At which biaxial strain in the (001) plane does the density of TaCu3Se2S2 (Cmm2) reach 5.769 g/cm³, to within 0.010 g/cm³? Calculations with PBEsol in VASP answer the question. The available runs cover -1, 0, +1 and +2 % and nothing in between.

The search opens at 0 %, where the result is 5.874 g/cm³. It is known that stretching a crystal usually lowers its density. With the current value too high, the search moves to +2 % and obtains 5.681 g/cm³. A linear estimate based on the last two runs lands at about +1.1 %, so the next run uses +1 %, the nearest available setting. It gives 5.776 g/cm³. This lies close enough to the target to end the search.

The following table collects each run described so far, from first to last.

| strain (%) | density (g/cm³) |
|---|---|
| 0 | 5.874 |
| 2 | 5.681 |
| 1 | 5.776 |